Task: among 10 crystals that contain sulfur, find one with an elastic constant C11 of 65.76 GPa (tolerance 4.00 GPa). Method: LDA, in CP2K, one candidate per run. Earlier calculations give the following values of formation energy for the candidates.

<table>
<tr><th>candidate</th><th>formation energy (eV/atom)</th></tr>
<tr><td>SnPb2Te2S (P-3m1)</td><td>-0.39</td></tr>
<tr><td>Ti2Se3S (P3m1)</td><td>-1.27</td></tr>
<tr><td>GaInSeS (P6_3mc)</td><td>-0.59</td></tr>
<tr><td>TiMoSeS3 (P3m1)</td><td>-1.14</td></tr>
<tr><td>Cd2SeS (R-3m)</td><td>-0.51</td></tr>
<tr><td>In2SeS (P-6m2)</td><td>-0.56</td></tr>
<tr><td>TiSnSeS3 (P3m1)</td><td>-0.91</td></tr>
<tr><td>Ga4TeSe2S (R3m)</td><td>-0.52</td></tr>
<tr><td>CrMoS4 (P-6m2)</td><td>-1.01</td></tr>
<tr><td>GeSnSeS (P3m1)</td><td>-0.28</td></tr>
</table>

The choice is guided by earlier results for crystals that contain sulfur, in which those with a higher formation energy mostly have a lower elastic constant C11.

First candidate: Cd2SeS, with an elastic constant C11 of 125.64 GPa. The result exceeds the target. Next: GeSnSeS, whose formation energy is higher (-0.28 eV/atom). Result: 59.20 GPa. The last two results, joined by a straight line, place the target near a formation energy of -0.30 eV/atom. SnPb2Te2S, with -0.39 eV/atom, comes nearest and gives 96.04 GPa. After three runs, the search ends without a match. The results and the search rule place the required formation energy between -0.39 eV/atom and -0.28 eV/atom, and none of the untried candidates falls in that range. The nearest value obtained is GeSnSeS's, 59.20 GPa.